We want to find, among 13 crystals of space group Cm, one whose longitudinal speed of sound is 3.9 km/s to within 0.1 km/s. Each candidate is calculated in turn with PBEsol in VASP. Each candidate's mean atomic mass is known in advance, as shown in the following table.

```
candidate      mean atomic mass (u)
Al2GaAsP2                        43
Sc5AlN6                          28
NbIn2SbO8                        48
Mg4Te3S                          64
Cd4Te3Se                        114
Al3Ga2AsP4                       42
ZnCdSe2                          84
Zn3CdO4                          47
Cd6Te5Se                        116
Ga4InAs2P3                       64
Cd2TeS                           96
Si2Ge3Sn                         65
Al3Ga2InAs3P3                    54
```

To pick candidates, we rely on what earlier results for crystals of space group Cm show: those with a higher mean atomic mass mostly have a lower longitudinal speed of sound.

For Al2GaAsP2, the first candidate, the calculation yields 6.4 km/s. The target lies below this value. The next crystal should have a higher mean atomic mass, and ZnCdSe2, at 84 u, is chosen. Its result is 3.9 km/s. Since the result agrees with the target value, 3.9 km/s, within the tolerance, this is the crystal we wanted.